### Among crystals that contain sulfur, a crystal with a given minimum direct gap

To find which of 12 crystals that contain sulfur reaches a minimum direct gap of 2.48 eV within 0.09 eV, calculations with PBE in VASP are made candidate by candidate. Before these calculations, the structures were relaxed with another method, LDA. The following table gives the known mean atomic mass of each candidate.

| candidate | mean atomic mass (u) |
|---|---|
| MgZn2S3 (Cm) | 42 |
| NaAlSeS (R3m) | 40 |
| Cd4SnSeS4 (I-4m2) | 78 |
| BeGaAgS3 (P-1) | 47 |
| AgGaS2 (I-42d) | 60 |
| Ge5Te4S (Cm) | 91 |
| Na2S (antifluorite) | 26 |
| Pb3TeSeS (P3m1) | 143 |
| Zn2GeS4 (I-42m) | 47 |
| MgCd4SeS4 (I-4m2) | 68 |
| Ga2S3 (Imm2) | 47 |
| Li2S3N2O3 (C2) | 19 |

Earlier results for crystals that contain sulfur show that those with a higher mean atomic mass mostly have a smaller minimum direct gap, which guides the choice among these candidates.

First comes BeGaAgS3, with a minimum direct gap of 2.15 eV. Since the result is too low, the next candidate has a lower mean atomic mass. This is NaAlSeS, at 40 u, and it gives 2.53 eV. The crystal thus meets the target within the tolerance, and the search ended.